**Tuning the band gap of SiGe2SnO8 (Pmmm) through the biaxial strain in the (001) plane**

The band gap of SiGe2SnO8 (Pmmm) should come to 2.936 eV, within 0.040 eV. Runs with mBJ in VASP search for the biaxial strain in the (001) plane that gives it. All crystal structures had been relaxed with another method, PBE, before these runs. Calculations can be done at -1.5, -0.75, 0, +0.75 and +1.5 % and at no other settings.

The search starts at 0 %, which gives 3.057 eV.

The result is too high. To find the direction, a second run is made at -1.5 %, which gives 3.444 eV.

A straight line through the two latest runs hits the target at about +0.47 %. At +0.75 %, the nearest available setting, the result is 2.865 eV.

The search ends without a match. Of 0 % and +0.75 %, whose results enclose the target 2.936 eV, +0.75 % is closer with 2.865 eV, but still outside tolerance. A linear estimate places the target at about +0.47 %.